Target: a density of 8.91 g/cm³ for ThTc2Si2 (I4/mmm), within 0.01 g/cm³, to be reached by adjusting the biaxial strain in the (001) plane. Runs use SevenNet-l3i5 in SevenNet. The settings open to us are limited to -1.6, -0.8, 0, +0.8 and +1.6 %.

At 0 % the result is 8.96 g/cm³. Current result too high, and stretching a crystal usually lowers its density, so the search moves to +1.6 %. Result: 8.86 g/cm³. Following a straight line through the last two runs, about +0.80 % should hit the target. At +0.8 %, the nearest setting available, the result is 8.91 g/cm³. Close enough to 8.91 g/cm³, and the search stops here.